## Screening crystals of space group Pbam by density

Search among 9 crystals of space group Pbam for a density of 5.3 g/cm³ within 0.2 g/cm³, calculating one candidate at a time with PBE in GPAW 26.7.0. Mean atomic mass, already known, for each candidate:

| candidate | mean atomic mass (u) |
|---|---|
| Se | 79 |
| S | 32 |
| Cd2SnO4 | 58 |
| KCO2 | 21 |
| Ta2S5 | 75 |
| Nb2O5 | 38 |
| Ta2O5 | 63 |
| Nb2S5 | 49 |
| Sr2HfO4 | 60 |

The choice is guided by earlier results for crystals of space group Pbam: where the mean atomic mass is higher, the density is mostly higher.

Start with KCO2. Its density is 2.3 g/cm³. The value lies below the target, and a candidate with a higher mean atomic mass is taken: Nb2S5 (49 u), which gives 3.0 g/cm³. The result is too low, so Se follows, its mean atomic mass higher at 79 u. Result 5.2 g/cm³. It is within tolerance, so this is the crystal sought.